## Adjustment of thickness of a film with (110) faces to a target density of states near the Fermi level in CoNiW2 (Pmmm)

This section determines, by calculation with PBE in GPAW, the thickness of a film with (110) faces that gives CoNiW2 (Pmmm) a density of states near the Fermi level of 1.22 states/eV per atom to within 0.01 states/eV per atom. At settings other than 4.3, 6.5, 8.7 and 10.9 Å, no runs could be done.

A first run is made at 10.9 Å. It gives 0.93 states/eV per atom. At the outermost setting the first result falls short of the target. The remaining candidates all lie on one side of it, so 8.7 Å follows, with the result 1.07 states/eV per atom. Since the result moved toward the target without reaching it, the next run is made further on, at 6.5 Å. It yields 1.16 states/eV per atom. The direction was correct, the step too small. Continuing to 4.3 Å gives 1.22 states/eV per atom. The deviation from the target is now within the tolerance, and the search is concluded.

The following table records each run in the sequence in which it was made.

```
thickness (Å),DOS within 0.2 eV of the Fermi level (states/eV per atom)
10.9,0.93
8.7,1.07
6.5,1.16
4.3,1.22
```